The aim was a lattice parameter a of 4.6530 Å for NiSi (P2_13), with a tolerance of 0.0090 Å, reached by varying the share of Ni replaced by Au. All runs were done in UPET at the PET-MAD-S 1.6 level. Runs were available for 0, 6.25, 12.5 and 25 %, and only for these.

The first run, at 6.25 %, gave 4.5190 Å.

The first value fell short of the target, and a second run at 25 % was needed to find the direction. It gave 4.6591 Å.

The result lay within the tolerance of the target, so no further runs were made.

By interpolating between the runs, the setting for exactly 4.6530 Å was estimated at about 24.18 %.